We searched among 10 nickel-doped crystals that contain sulfur for one with a change in volume per atom of -1.182 %, within 0.030 %, calculating the change in volume per atom with PET-OMat-S in UPET 0.3.1 for one candidate at a time. Earlier calculations provide the distance to the site's neighbours for each candidate, and these values are collected in the following table.

| candidate | crystal structure | defect | mean distance to neighbours (Å) |
|---|---|---|---|
| CuS2 | Pa-3 | Ni-doped, cell of 24 atoms | 2.352 |
| MgZnAl4S8 | F-43m | Ni-doped, cell of 28 atoms | 2.395 |
| Li2S | antifluorite | Ni-doped, cell of 48 atoms | 2.396 |
| NaCrS2 | R-3m | Ni-doped, cell of 28 atoms | 2.428 |
| Zr2Hf2Si4Se3S | I4mm | Ni-doped, cell of 48 atoms | 2.645 |
| CoS | NiAs type | Ni-doped, cell of 36 atoms | 2.407 |
| Cr4AlCuS8 | F-43m | Ni-doped, cell of 28 atoms | 2.372 |
| TaCu3S4 | P-43m | Ni-doped, cell of 32 atoms | 2.318 |
| CuCSN | R3m | Ni-doped, cell of 32 atoms | 1.849 |
| Cu3AsS4 | Pmn2_1 | Ni-doped, cell of 32 atoms | 2.206 |

Since earlier results for nickel-doped crystals that contain sulfur show that a larger change in volume per atom is mostly found where the distance to the site's neighbours is larger, the search was directed accordingly.

For the first candidate, Ni-doped TaCu3S4, we obtain a change in volume per atom of -0.374 %. This is above the target, so we turned to a crystal with a smaller distance to the site's neighbours, namely Ni-doped CuCSN (1.849 Å), which gives -1.202 %. With agreement within the tolerance, this crystal is the one sought, found after two runs.